### A crystal with a chosen band gap among crystals that contain gallium

Candidates from a set of 12 crystals that contain gallium are calculated one at a time with HSE06 in VASP 6.6.1, until one shows a band gap of 2.19 eV within 0.10 eV. Before these calculations, the crystal structures are relaxed with PBE.

The following table gives the mean atomic mass of each candidate, available before the search.

| candidate | mean atomic mass (u) |
|---|---|
| Ga2B3SbN6 (P3m1) | 31 |
| Al2Ga3As3P2 (R3m) | 55 |
| AlGa2As3 (P3m1) | 65 |
| Ga3As2P (Imm2) | 65 |
| ScGaO3 (C2/m) | 33 |
| Al4Ga3InAs2P6 (Cm) | 48 |
| Ga3BiAs2 (I-4m2) | 95 |
| LaGa2BO6 (R32) | 39 |
| Y2GaInN4 (P-42m) | 52 |
| Ga2TeS (R-3m) | 75 |
| GaBi (zinc blende) | 139 |
| GaIn2As3 (P3m1) | 87 |

For crystals that contain gallium, earlier results link a higher mean atomic mass to a smaller band gap in most cases, which directs the search.

We start with Ga3BiAs2, whose band gap comes out at 0.00 eV. The value falls short of the target, and we choose Y2GaInN4, whose mean atomic mass is lower at 52 u. It gives 1.60 eV. This is too low, so we turn to a crystal with a lower mean atomic mass: LaGa2BO6, with 39 u, gives 2.76 eV. The last two results place the target at a mean atomic mass of about 45 u on a straight line. Nearest among the remaining crystals is Al4Ga3InAs2P6 (48 u), which gave 2.08 eV. Search terminated without result. From the results so far and the search rule, the sought crystal should have a mean atomic mass between 39 u and 48 u. None of the untried candidates falls in this interval. Closest value obtained: 2.08 eV, for Al4Ga3InAs2P6.